## Target density for AuSn (NiAs type) and the strain along [0001] under uniaxial stress that gets there

This search looks for the strain along [0001] under uniaxial stress giving AuSn (NiAs type) a density of 11.325 g/cm³, with a tolerance of 0.005 g/cm³. Each run is an r2SCAN calculation in GPAW. Runs can only be done at -1, -0.5, 0, +0.5 and +1 %. Nothing in between is available.

At 0 % the calculation returns 11.376 g/cm³. Because stretching a crystal usually lowers its density, and the current value is too high, +1 % is the setting to try next. It gives 11.327 g/cm³. That is within the tolerance of the target, so the search stops here after two runs.